Which of the crystals of space group C2/m had the density we wanted

We had 12 crystals of space group C2/m and wanted one with a density of 7.4 g/cm³, give or take 0.1 g/cm³. Each candidate took its own LAK calculation in VASP, one after the other.

This was the mean atomic mass we already knew for each candidate:

```
candidate  mean atomic mass (u)
Mg2Sb2O7                     37
Ti2SiGeO8                    27
Hf2TiN3                      74
Mg6TeSe5                     56
Zr2SiGeO8                    34
Ca2BiSbO6                    51
Si3GeO8                      24
Hf2SiGeO8                    49
VWSi4                        58
Sc2InN3                      41
Li5TaO5                      27
Mg2As2O7                     28
```

We relied on a trend from earlier results for crystals of space group C2/m: a higher mean atomic mass mostly came with a higher density.

We picked Zr2SiGeO8 to start with, and it came out at 5.2 g/cm³. With the result below the target, we chose Ca2BiSbO6, which had a higher mean atomic mass at 51 u, and got 5.9 g/cm³. It was too low, so we went for a crystal with a higher mean atomic mass. That was Mg6TeSe5, at 56 u, and it came out at 4.2 g/cm³. For Mg6TeSe5 the value went the wrong way, which showed that mean atomic mass did not tell the whole story. The search continued. With the result below the target, we chose Hf2TiN3, which had a higher mean atomic mass at 74 u, and got 11.0 g/cm³. From the last two results, a straight line gave about 64 u as the mean atomic mass to aim for. Among the remaining crystals VWSi4 was closest, at 58 u, and it gave 7.3 g/cm³. This was the crystal we wanted, so we stopped there.